We ask at which biaxial strain in the (0001) plane the band gap of MgBr2 (CdI2 type) reaches 4.242 eV, within 0.010 eV, and answer with PBE+D3(BJ) calculations in GPAW 26.7.0. Runs are available at -1, -0.5, 0, +0.5 and +1 % and at no other setting.

At 0 %, the first calculation yields 4.348 eV. Since the value exceeds the target and one run gives no direction, we add a run at -1 %. It returns 4.488 eV. Since the result moves away from the target, we turn to the other side and run at +0.5 %, which gives 4.280 eV. From the last two runs, a linear estimate puts the target at about +0.77 %. The run at +1 %, the nearest available setting, returns 4.211 eV. No available setting meets the tolerance. The neighbouring settings +0.5 % and +1 % bracket the target of 4.242 eV, yet both miss it. Of the two, +1 % comes closest at 4.211 eV. Linear interpolation places the target at about +0.78 %.